I wanted to find the biaxial strain in the (0001) plane at which Si3N4 (P6_3/m) has a volume per atom of 10.651 Å³, give or take 0.020 Å³, and used PBEsol in VASP to get there. For this I'm restricted to runs at -1, -0.5, 0, +0.5 and +1 %.

First I tried 0 %. That gives 10.476 Å³.
So far the value is too low. We know that stretching a crystal usually gives it more volume, so the next setting I tried was +0.5 %. It gave 10.559 Å³.
From a linear estimate on the last two runs, the target should be at about +1.05 %. I went with +1 %, the nearest option, and it gives 10.643 Å³.
That meets the target: at +1 % I get 10.643 Å³, after three runs in total.